## Selecting from crystals that contain lithium by volume per atom

We calculate the volume per atom of 16 crystals that contain lithium one after another, with PW91 in GPAW 26.7.0, until one lands within 0.60 Å³ of 24.86 Å³. Already known for each candidate is the mean atomic mass, listed here:

| candidate | structure | mean atomic mass (u) |
|---|---|---|
| LiSbS2 | P2_1/m | 48.2 |
| CsLi3S2 | P-3m1 | 36.3 |
| BaLiF3 | cubic perovskite | 40.3 |
| LiInO | P4/mmm | 45.9 |
| LiPSe2 | Cc | 49.0 |
| LiTaO3 | R3c | 47.2 |
| LiAl2Co | Heusler | 30.0 |
| LiBC | P6_3/mmc | 9.9 |
| LiAs | P4/mmm | 40.9 |
| Li2AgSn | F-43m | 60.1 |
| LiNbO3 | R3c | 29.6 |
| LiAsSe2 | Cc | 60.0 |
| Li2Be2TeC | P4mm | 28.6 |
| LiCuCl2 | R-3m | 35.3 |
| LiSbSe2 | P2_1/m | 71.7 |
| LiZnN | half-Heusler | 28.8 |

For crystals that contain lithium, earlier results link a higher mean atomic mass to a larger volume per atom in most cases. The search uses this to pick candidates.

The candidate LiBC goes first and gives 7.72 Å³. The value is too low. Next comes LiTaO3, with a higher mean atomic mass of 47.2 u, and it gives 10.87 Å³. Since the value is too low, we choose LiSbSe2, whose mean atomic mass is higher at 71.7 u. Its result is 24.61 Å³. This is the crystal sought. The search takes three runs in all.